At which strain along [11-20] under uniaxial stress does the band gap of ZnCd3Se4 (P3m1) come to 0.48 eV, within 0.01 eV? Calculations with PBEsol in GPAW give the answer. Results can be looked up for the settings 0, +1.5, +3 and +4.5 %, but not for any intermediate setting.

Starting at 0 %, we obtain 0.57 eV. The first run was made at an extreme setting, and the result was above the target. Only one side of the range is left to try. With +1.5 % the value is 0.54 eV.

Drawing a straight line through the last two results, we expect the target at about +4.5 %. The run at +4.5 %, the nearest setting we can use, gives 0.48 eV. The result lies within the tolerance, and no further runs are needed.